Which of 10 crystals that contain hydrogen has a band gap of 5.6 eV, to within 0.1 eV? To answer this, candidates are calculated one after another with PBE0, using the unnamed plane-wave code.

The table below gives the known mean atomic mass for every candidate.

\begin{tabular}{lr}
\hline
candidate & mean atomic mass (u) \\
\hline
NaH (rock salt) & 12.00 \\
NH4Br (P-43m) & 16.32 \\
H4NF (P6\_3mc) & 6.17 \\
NaH (P6\_3/mmc) & 12.00 \\
LiHS (Ama2) & 13.34 \\
NaH (zinc blende) & 12.00 \\
CsH (rock salt) & 66.96 \\
RbH (rock salt) & 43.24 \\
BaHCl (P4/nmm) & 57.93 \\
MgH2 (rutile) & 8.77 \\
\hline
\end{tabular}

The choice among the candidates draws on earlier results for crystals that contain hydrogen, in which those with a higher mean atomic mass mostly have a smaller band gap. The search started from NaH (P6_3/mmc), for which the calculated band gap is 5.0 eV. As the value is too low, the search moved to a lower mean atomic mass, taking H4NF (6.17 u). The outcome was 8.6 eV. The last result is too high, so a crystal with a higher mean atomic mass was taken next: MgH2, with a mean atomic mass of 8.77 u. It gave 5.6 eV. This crystal meets the requirement, and the search is accordingly closed.